## Screening crystals that contain selenium by Debye temperature

We are looking for a crystal among 11 crystals that contain selenium whose Debye temperature is 170.18 K, give or take 7.00 K. Each candidate is calculated separately with PET-OMat-S in UPET.

Here are the mean nearest-neighbour distances of the candidates, all from earlier calculations.

\begin{tabular}{lrr}
\hline
candidate & structure & mean nearest-neighbour distance (Å) \\
\hline
ZnCd3PbTe4Se & C222 & 2.772 \\
MgZn2Se2S & I-4m2 & 2.453 \\
VCu3Se3S & R3m & 2.299 \\
Ni3SeS & R3 & 2.284 \\
MgZn3Se4 & Cm & 2.495 \\
MgZn2Se2S & P-3m1 & 2.650 \\
LiCdAgSiSe4 & I-4 & 2.434 \\
GaAgHg2Se3S & Cm & 2.481 \\
Pt4Se3S & P-1 & 2.392 \\
LiAgSe & P2\_1 & 2.671 \\
CdSe & wurtzite & 2.687 \\
\hline
\end{tabular}

Among crystals that contain selenium, a larger mean nearest-neighbour distance mostly goes with a lower Debye temperature, according to earlier results. That helps us decide which candidate to try.

We start with VCu3Se3S, which gives 247.40 K.

To bring the result down, we choose GaAgHg2Se3S, whose mean nearest-neighbour distance of 2.481 Å is larger. Its result is 174.97 K.

Its value is close enough to 170.18 K, which makes it the crystal we wanted. The search took two runs.